Calculations with r2SCAN in VASP 6.6.1 determine at which pressure the band gap of NaAuTe4 (P2/c) reaches 0.61 eV within 0.02 eV. Computations were restricted to 0, 2, 4 and 8 GPa.

We start at 4 GPa, which gives 0.43 eV.

The result is below the target. To find the direction, a second run is made at 0 GPa, which gives 0.62 eV.

This meets the target within tolerance, which ends the search.